There are 10 crystals that contain indium to choose from. We look for one with a Debye temperature of 296.04 K, within 10.00 K, calculating one candidate at a time with PET-MAD-S 1.6 in UPET 0.3.1. The candidates and their known mean atomic masses appear in the table.

```
candidate       structure  mean atomic mass (u)
In6Sb3As2P             Cm                 102.9
In6PN5               P3m1                  65.8
Al3In4P7              R3m                  54.1
Ga2In2Sb2AsP           Cm                  89.8
LaIn2Sn            P4/mmm                 121.8
Al2Ga4In2As5N3         Pm                  61.2
YScInN3              Imm2                  48.5
In4SbAs2P             R3m                  95.2
Y2ScInN4            I-4m2                  49.2
Ga2InSbP2            Imm2                  73.0
```

Among crystals that contain indium, a higher mean atomic mass has in earlier results mostly gone together with a lower Debye temperature. The search draws on this tendency.

The search starts with YScInN3. The result is 584.51 K. The result exceeds the target. We therefore turn to In6Sb3As2P, whose mean atomic mass of 102.9 u is higher. Its value is 215.56 K. Through the two latest results we draw a straight line, which meets the target near a mean atomic mass of 91.0 u. We take Ga2In2Sb2AsP, with 89.8 u, and obtain 245.80 K. The straight line through the previous two results points to a mean atomic mass of about 68.0 u. The nearest candidate left is In6PN5, whose mean atomic mass is 65.8 u. The result is 340.18 K. A linear estimate gives a mean atomic mass of about 77.0 u for the target. Of the candidates left, Ga2InSbP2 lies closest, at 73.0 u. It gives 299.75 K. This lies within the tolerance. This crystal is the one that was sought.